For In2O3 (R-3c), find the share of In replaced by Ga that gives a density of 6.95 g/cm³, to within 0.04 g/cm³. You compute each setting with PBE in VASP. You can run the calculation only at 0, 25, 50, 75 and 100 %.

The first run, at 100 %, gives 6.16 g/cm³.

Since the first run sits at an end of the available range and falls short of the target, the search continues on the one side that is left. The next run uses 50 % and gives 6.71 g/cm³.

Drawing a straight line through the last two results puts the target near 28 %. The run at 25 %, the nearest setting, gives 6.83 g/cm³.

The result approaches the target without reaching it, so 0 % comes next and gives 6.94 g/cm³.

With this result the search is complete.